Goal: a band gap of 1.765 eV (within 0.010 eV) for BaSrTi2O6 (P4mm), to be reached by adjusting the biaxial strain in the (001) plane. All runs used AM05 in VASP. Structures used here came from an earlier relaxation with PBEsol. We could run the calculations at -1.5, 0, +1.5 and +3 %, and at no other settings.

Started at 0 %. Result: 1.795 eV. Too high. With only one point the direction was not known, so a second run followed at +1.5 %, giving 1.758 eV. That met the target within the tolerance. The search was closed after two runs.